Among 9 crystals that contain cadmium, find one with a formation energy of -0.9695 eV/atom to within 0.0400 eV/atom. Each candidate needs its own RPBE calculation in GPAW 26.7.0. Each candidate's volume per atom is already known from earlier work. Here they are.

| candidate | structure | volume per atom (Å³) |
|---|---|---|
| CdF2 | fluorite | 14.24 |
| Cd2TeSe | P3m1 | 34.09 |
| CdTe | wurtzite | 37.56 |
| SrCdPCl | Pmm2 | 28.98 |
| CdSiO3 | R-3c | 9.78 |
| CaCdPCl | Pmm2 | 25.61 |
| CdZnS2 | P-4m2 | 23.77 |
| Cd2TeO | P3m1 | 26.33 |
| Cd2TeSe | R3m | 34.08 |

For crystals that contain cadmium, earlier results link volume per atom and formation energy. Where the volume per atom is larger, the formation energy is mostly higher too. That steers the search. First up is CdF2, with a result of -2.0738 eV/atom. The result is below the target. We move to Cd2TeSe (R3m), with a larger volume per atom of 34.08 Å³. Its result is -0.5553 eV/atom. The last two results, joined by a straight line, point to a volume per atom of roughly 28.67 Å³. Next: SrCdPCl (28.98 Å³), result -0.9563 eV/atom. The search ends here. This crystal is the one.